## Search for a chosen ionisation energy among single layers

Calculations with WC in GPAW 26.7.0 search 10 single layers for an ionisation energy of 7.69 eV, within 0.08 eV. One candidate is calculated at a time. Structure relaxation was done earlier, with PBEsol.

Earlier calculations give the band gap of each candidate. The table below lists them.

| candidate | band gap (eV) |
|---|---|
| CdBiClO2 | 3.22 |
| InClO | 2.75 |
| SnS | 1.24 |
| CdBiSe2Cl | 0.72 |
| MnCdCl4 | 2.07 |
| Ge2SeS | 1.06 |
| MnCdBr2Cl2 | 1.98 |
| ZrHfP2ICl | 1.08 |
| MnBi2S4 | 0.76 |
| CdBi2S4 | 1.02 |

For single layers, earlier results link a larger band gap with a higher ionisation energy in most cases. The choice of the next candidate followed this rule. The search starts with MnBi2S4. The result is 5.46 eV. This lies below the target. A larger band gap is needed. InClO has 2.75 eV and gives 7.67 eV. InClO meets the target with 7.67 eV. The search took two runs.